Let's find which of 16 crystals that contain magnesium reaches a minimum direct gap of 3.5 eV, within 0.1 eV. The minimum direct gap of each candidate comes from PBEsol in Quantum ESPRESSO 7.5, one at a time. So before starting, here is the mean nearest-neighbour distance of each candidate, as found in earlier calculations.

```
candidate   structure  mean nearest-neighbour distance (Å)
Mg4CdO5         I-4m2                                 2.00
Mg2SiGeN4         I-4                                 1.86
MgGeO2           R-3m                                 2.19
CaMg2Sb2        P-3m1                                 2.92
Mg3Cd3SeS5       P3m1                                 2.48
Mg3CdSe4        P-43m                                 2.58
Mg3NF3          Pm-3m                                 2.11
Mg3HgTe3Se        R3m                                 2.73
MgCdTe2           R3m                                 2.80
MgZnCd2Se4       Amm2                                 2.52
CsMgCl3      P6_3/mmc                                 2.71
Mg2Hg3Te5        Imm2                                 2.80
Mg6Te5Se           Cm                                 2.70
MgBeO2           P3m1                                 1.71
MgZn2SeS2       I-4m2                                 2.37
MgSc2S4        spinel                                 2.47
```

We can lean on what is known for crystals that contain magnesium. There, those with a larger mean nearest-neighbour distance have mostly shown a smaller minimum direct gap, and this guides the choice.

So we try MgGeO2 first, and the minimum direct gap is 1.4 eV. We're under the target, so the next candidate should have a smaller mean nearest-neighbour distance. MgBeO2 has 1.71 Å, and it comes out at 4.5 eV. The linear estimate says a mean nearest-neighbour distance of about 1.86 Å. The best match left is Mg2SiGeN4, with 1.86 Å, and it comes out at 3.5 eV. So this crystal is the match, and the search ends after three runs.